At which biaxial strain in the (0001) plane does SrPtTeO6 (P312) reach a volume per atom of 14.04 Å³, within 0.03 Å³? We settle this with r2SCAN calculations done in the unnamed plane-wave code. We can run the calculation at -4.5, -3, -1.5 and 0 %, but not at settings between these values.

Our first calculation was done at 0 %. It gives 14.23 Å³. Our current value was too high. Physics helps here: stretching a crystal usually gives it more volume. That fixes the side of the next setting, -3 %, and the run there gave 13.84 Å³. From a linear estimate through the last two points, the target lies near -1.5 %. We ran the closest available setting, -1.5 %, and obtained 14.04 Å³. That result falls inside the tolerance, and the search ends after three runs.